We look for the strain along [010] under uniaxial stress at which In5AsP4 (Imm2) has a volume per atom of 26.19 Å³, within 0.03 Å³. The runs use PBE+D4 in CP2K. Runs can be carried out at -3, -1.5, 0, +1.5 and +3 % and at no other setting.

The first run, at 0 %, gives 26.37 Å³.

The last result is too high, and stretching a crystal usually gives it more volume. Accordingly, -3 % is tried next. It yields 26.00 Å³.

The linear estimate from the last two runs is about -1.5 %. The next run is at the nearest setting, -1.5 %, and gives 26.19 Å³.

The result lies within the tolerance, and the search stops here, after three runs.